Goal: which of 11 crystals of three elements has an effective hole mass of 1.753 mₑ, within 0.070 mₑ? Effective hole mass calculated one candidate at a time, with PBE in Quantum ESPRESSO 7.5. Note on geometry. Relaxed earlier with PBEsol, a different method. Each candidate already has a calculated band gap. The values are below.

\begin{tabular}{lrr}
\hline
candidate & structure & band gap (eV) \\
\hline
Sr3PCl3 & Pm-3m & 1.581 \\
TiSnC2 & P-4m2 & 0.715 \\
Cs3RbH4 & Pm-3m & 1.792 \\
K2HF & P4/mmm & 4.104 \\
HfGeO4 & P-42\_1m & 2.636 \\
Hf2In2O7 & C2/m & 2.727 \\
BiSbTe3 & Pnma & 0.304 \\
HfSnO4 & P-4m2 & 1.965 \\
Si3Ge3N8 & R-3m & 2.680 \\
Al5AsP4 & I-4 & 1.547 \\
AlInO3 & R-3c & 2.182 \\
\hline
\end{tabular}

Among crystals of three elements, earlier results link a larger band gap to a larger effective hole mass in most cases. The choice follows this.

1. Started with Cs3RbH4. Got 0.640 mₑ.
2. Under target, so larger band gap next. Candidate HfGeO4, band gap 2.636 eV. Result: 1.931 mₑ.
3. Over target, so smaller band gap next. Candidate AlInO3, band gap 2.182 eV. Result: 4.857 mₑ.
4. AlInO3 breaks the trend. Cannot rely on band gap alone. Search goes on. Over target, so smaller band gap next. Candidate HfSnO4, band gap 1.965 eV. Result: 1.722 mₑ.

This is the one. We stop here.